## Finding the thickness of a film with (001) faces that gives RuO2 (rutile) its target mean nearest-neighbour distance

We want the thickness of a film with (001) faces at which the mean nearest-neighbour distance of RuO2 (rutile) comes to 1.90 Å, give or take 0.01 Å. Calculations with MACE-MPA-0 in MACE 0.3.16 should tell us. For this study, runs are limited to 4.7, 6.2, 7.8 and 9.4 Å, with nothing in between.

Starting point: 7.8 Å, which gives 1.92 Å. That is too high, and one run does not show which way to move, so the second run goes at 9.4 Å. It gives 1.93 Å. Since the result moved the wrong way, we go to the other side, at 6.2 Å, and get 1.90 Å. That is inside the tolerance, so the search stops here after three runs.